## Finding the biaxial strain in the (010) plane that gives Ni3Mo (Pmmn) the density we want

I searched for the biaxial strain in the (010) plane at which the density of Ni3Mo (Pmmn) is 10.067 g/cm³, give or take 0.030 g/cm³, using r2SCAN in the unnamed code. For the setting itself, the options are limited to -2.4, -1.2, 0, +1.2 and +2.4 %.

Starting at 0 %, the calculation gave 9.785 g/cm³.
With the current value too low, and given that stretching a crystal usually lowers its density, the sensible next step was -1.2 %. It produced 9.928 g/cm³.
A linear estimate from the last two runs gives about -2.4 %. Running at -2.4 %, the nearest setting available, gave 10.050 g/cm³.
That was close enough, so the search ended after three runs.